At what biaxial strain in the (0001) plane does the minimum direct gap of WMoTe4 (P-6m2) come to 0.85 eV, within a tolerance of 0.01 eV? Calculations with rev-vdW-DF2 in VASP 6.6.1 are used to find out. For this question the available runs cover 0, +0.5, +1 and +1.5 % only.

At 0 %, the starting point, the calculation yields 0.92 eV.

Too high at the extreme setting, so the next run moves inward. At +0.5 % the result is 0.88 eV.

Taking a straight line through the previous two runs, the target falls at about +0.88 %, and the closest setting that can be used, +1 %, produces 0.85 eV.

This meets the target of 0.85 eV within the tolerance, and the search is complete.